The question is which biaxial strain in the (111) plane brings the volume per atom of ZrPdSn (half-Heusler) to 21.198 Å³, within 0.040 Å³. Calculations with PBEsol in VASP 6.6.1 answer it. The available settings are -1.5, -0.75, 0, +0.75 and +1.5 %. No others can be run.

The first run, at +1.5 %, gives 21.322 Å³. The value so far is too high. It is known that stretching a crystal usually gives it more volume. This points to 0 %. The run there gave 20.932 Å³. Fitting a straight line to the last two points puts the target at about +1.02 %. The run at +0.75 %, the nearest option, gives 21.127 Å³. The search ends without a match. The target of 21.198 Å³ lies between the results for +0.75 % and +1.5 %. Both results fall outside the tolerance. +0.75 % comes closest, with 21.127 Å³. Linear interpolation puts the target at about +1.02 %.